We search 14 crystals that contain oxygen for a density of 4.0 g/cm³, within 0.3 g/cm³. One candidate is calculated at a time, with r2SCAN+D3(BJ)-ATM+SOC in the unnamed code.

Each candidate's mean atomic mass is already known. It is listed below.

| candidate | structure | mean atomic mass (u) |
|---|---|---|
| LaAlO3 | cubic perovskite | 42.8 |
| MoSO | P4/nmm | 48.0 |
| PtSO | P4/nmm | 81.0 |
| GaIrO4 | I4_1md | 54.3 |
| KCuO | I4/mmm | 39.5 |
| NaTaO3 | cubic perovskite | 50.4 |
| KLiO | I4/mmm | 20.7 |
| AlIrO4 | I4_1md | 47.2 |
| ZnO | zinc blende | 40.7 |
| Li2ZrTeO6 | R3 | 32.9 |
| InIrO4 | I4_1md | 61.8 |
| LuVO4 | I4_1/amd | 48.3 |
| LaCuO2 | R-3m | 58.6 |
| H4CN2O | Pnma | 7.5 |

The search relies on a rule for crystals that contain oxygen. From earlier results, those with a higher mean atomic mass mostly show a higher density.

First we calculate H4CN2O. The density is 1.6 g/cm³. This falls short. The next candidate, KLiO, has a higher mean atomic mass of 20.7 u. Its result is 1.8 g/cm³. Too low. We pick a candidate with a higher mean atomic mass, KCuO (39.5 u). The result is 3.4 g/cm³. A linear estimate from the last two results gives a mean atomic mass of about 46.6 u. The closest remaining candidate is AlIrO4, at 47.2 u. The result is 8.1 g/cm³. Linear estimate: a mean atomic mass of about 40.5 u. Nearest remaining candidate: ZnO (40.7 u). Result: 5.8 g/cm³. No crystal was found. The mean atomic mass of the wanted crystal is expected to lie between 39.5 u and 40.7 u, given the results and the rule that guided the search. None of the remaining candidates falls there. The nearest value came from KCuO: 3.4 g/cm³. The search used five runs in total.